**Which share of Ga replaced by In sets the lattice parameter c of AlGa3S6 (R3) to a given value**

For AlGa3S6 (R3), I searched for the share of Ga replaced by In that gives a lattice parameter c of 16.505 Å within 0.040 Å, using PET-OMat-S+D3(BJ) in UPET. There are no runs outside 0, 33.3, 66.7 and 100 %, so intermediate settings cannot be checked.

The initial calculation at 33.3 % gives 16.729 Å.

That is too high, and one run does not show which direction helps, so I ran 0 % as well: 16.478 Å.

The target was 16.505 Å, and this result is within the tolerance, which ends the search.